Let us find the biaxial strain in the (001) plane at which GeSnN2 (Ima2) reaches a band gap of 0.45 eV, to within 0.01 eV. We try settings one at a time, calculating each with SIESTA 5.4.2 at the vdW-DF-C09 level. The available settings are limited to -2.25, -1.5, -0.75 and 0 %.

At 0 %, the first calculation gives 0.55 eV. We began at one end of the range and got a value above the target. The search can only continue in one direction now. Trying -1.5 % gives 0.49 eV.

A straight line through the last two runs reaches the target at about -2.50 %. The nearest available setting is -2.25 %, and it gives 0.46 eV. We are within the tolerance now, and the search stops.